Question: for which strain along [11-20] under uniaxial stress is the volume per atom of Ta2WB6 (R-3m) equal to 9.059 Å³, within 0.007 Å³? I settle it with calculations at the PET-OMat-S level in UPET 0.3.1. I can only carry out calculations at -2, -1, 0, +1 and +2 % and at no other setting.

At +1 % I obtain 9.151 Å³. With the value too high, I use the fact that stretching a crystal usually gives it more volume and pick -1 % next. This gives 9.076 Å³.

The last step went the right way but not far enough, so I go on to -2 %. It gives 9.043 Å³. Since -2 % and -1 % are adjacent settings whose results straddle the target of 9.059 Å³, and both fall outside the tolerance, no setting succeeds. I report -2 % as the closest, with 9.043 Å³, and an interpolated estimate of about -1.5 %.

I collect all of these runs in the following table, in the order in which I made them.

```json
[
  {"strain (%)": 1, "volume per atom (Å³)": 9.151},
  {"strain (%)": -1, "volume per atom (Å³)": 9.076},
  {"strain (%)": -2, "volume per atom (Å³)": 9.043}
]
```